## Finding the shear strain between [110] and [001] that gives AlAs (zinc blende) a specified mean nearest-neighbour distance

The task is to find the shear strain between [110] and [001] at which the mean nearest-neighbour distance of AlAs (zinc blende) reaches 2.446 Å, within 0.002 Å. This is answered by calculations with r2SCAN in VASP 6.6.1. The settings for which runs can be made are limited to 0, +2.25, +4.5 and +6.75 %. Values between or beyond these cannot be calculated.

Starting at 0 %, the calculation gives 2.458 Å. The first run, at the extreme setting, gave a value that was too high, which leaves only one direction open. The run at +4.5 % comes next and yields 2.437 Å.

Taking the last two runs and assuming a straight line, the target is expected near +2.6 %. The nearest possible setting is +2.25 %, and it gives 2.447 Å. The result agrees with the target of 2.446 Å within the tolerance, so the search is complete after three runs.